Dependence of the lattice parameter c of Si (C2/m) on share of Si replaced by C

At what share of Si replaced by C does the lattice parameter c of Si (C2/m) come to 5.117 Å, within 0.100 Å? Calculations with PET-OMAD-S in UPET answer this. The runs are restricted to 0, 12.5, 50, 75 and 100 %.

A first calculation at 12.5 % yields 6.114 Å. The result exceeds the target, and a single run fixes no direction, so a trial at 75 % is made, giving 4.688 Å.

A linear estimate places the target at about 56 %. The run at the nearest setting, 50 %, yields 5.078 Å. This is within the tolerance of the target, and the search ends.

The runs are tabulated below in order of execution.

| share replaced (%) | c (Å) |
|---|---|
| 12.5 | 6.114 |
| 75 | 4.688 |
| 50 | 5.078 |